This section searches 12 aluminium-doped crystals for a substitution energy of −1.920 eV within 0.200 eV, calculating one candidate at a time with PBE+D3(BJ) in VASP 6.6.1. Values of the change in volume per atom are available for every candidate from prior calculations. They are given in the table.

| candidate | crystal structure | defect | change in volume (%) |
|---|---|---|---|
| WMo2SeS5 | P3m1 | Al-doped, cell of 36 atoms | 0.3 |
| PtTeSe | P3m1 | Al-doped, cell of 27 atoms | 0.9 |
| GaIn3S4 | P3m1 | Al-doped, cell of 32 atoms | −1.3 |
| CdHgBr4 | P-4m2 | Al-doped, +2% biaxial strain in the (001) plane, cell of 24 atoms | −2.4 |
| TiSnSe4 | P-3m1 | Al-doped, +1% biaxial strain in the (0001) plane, cell of 24 atoms | −1.1 |
| NbWS4 | P-6m2 | Al-doped, cell of 24 atoms | 0.2 |
| TaNbTe2Se2 | P-6m2 | Al-doped, cell of 24 atoms | 0.7 |
| TiPb2S6 | P-3m1 | Al-doped, cell of 36 atoms | −3.8 |
| HfSn3SeS7 | Pm | Al-doped, cell of 24 atoms | −3.2 |
| Sn4Se3S5 | P3m1 | Al-doped, cell of 36 atoms | −3.1 |
| SnPb2I6 | P3m1 | Al-doped, cell of 36 atoms | −1.7 |
| NbMo3S8 | Pmm2 | Al-doped, cell of 24 atoms | 1.6 |

For aluminium-doped crystals, previous calculations indicate that the substitution energy is mostly higher where the change in volume per atom is larger. The candidates are selected on this basis.

The first calculation, for Al-doped WMo2SeS5, yields a substitution energy of 2.769 eV. Being above the target, the result points to a crystal with a smaller change in volume per atom. For Al-doped TiPb2S6, with −3.8 %, the calculation gives −2.143 eV. A straight line through the last two results places the target at a change in volume per atom of about −3.6 %. Of the remaining candidates, Al-doped HfSn3SeS7 comes nearest (−3.2 %), and it gives −0.780 eV. For the target of −1.920 eV, the required change in volume per atom lies between −3.8 % and −3.2 %, as follows from the results collected and the rule applied in the search. No untried candidate has a change in volume per atom within these bounds, so the search closes with no match. The closest result was that of Al-doped TiPb2S6, −2.143 eV.